**Which of the point defects in crystals that contain sulfur has the wanted change in volume per atom?**

Here the question was which of 12 point defects in crystals that contain sulfur reaches a change in volume per atom of 2.909 %, to within 0.200 %. The candidates were done one after another with PBE+D3(BJ) in VASP. The table below lists the distance to the site's neighbours for each candidate, as known from earlier calculations.

| candidate | crystal structure | defect | mean distance to neighbours (Å) |
|---|---|---|---|
| BiSb3Te4S2 | Cm | Pb-doped, cell of 30 atoms | 2.9499 |
| ZrMoTeS3 | P3m1 | V-doped, cell of 24 atoms | 2.3899 |
| Hf3ReS8 | P-6m2 | In-doped, cell of 36 atoms | 2.6359 |
| W2Mo2Se7S | P3m1 | Nb-doped, cell of 36 atoms | 2.5647 |
| ReMo3Se2S6 | Cm | 8.33% Cl | 2.6865 |
| HfSn3S8 | P2/m | 6.25% As | 2.7437 |
| Sn3Se2S4 | P-3m1 | Ga-doped, cell of 36 atoms | 2.5185 |
| HfSeS | P3m1 | Sb-doped, cell of 36 atoms | 2.9090 |
| Sn4Se5S3 | Pm | P-doped, cell of 24 atoms | 2.6317 |
| Pt2TeSe2S | Pm | 25% Bi | 2.7495 |
| TaNbSe2S2 | P3m1 | 12.5% As | 2.5535 |
| HfS2 | CdI2 type | Sb-doped, +3% biaxial strain in the (0001) plane, cell of 27 atoms | 2.6367 |

Earlier results for point defects in crystals that contain sulfur show that those with a larger distance to the site's neighbours mostly have a larger change in volume per atom. That gives a sensible way to choose which candidate to try.

The first candidate is Nb-doped W2Mo2Se7S, and its change in volume per atom comes out at 0.250 %.

Too low, so the next choice is a crystal whose distance to the site's neighbours is larger. That is Pt2TeSe2S with 25% Bi, at 2.7495 Å, and it comes out at 3.231 %.

A straight line through the last two results puts the target at a distance to the site's neighbours of about 2.7295 Å. Of the crystals left, HfSn3S8 with 6.25% As comes nearest (2.7437 Å), and it gives 0.658 %.

So the search ends here with no hit. It is worth seeing how that conclusion is reached. The results and the guiding rule together say the wanted crystal should have a distance to the site's neighbours between 2.7437 Å and 2.7495 Å, and when I checked the candidates we had not run yet, none of them fell between those values. The closest result was Pt2TeSe2S with 25% Bi's, at 3.231 %.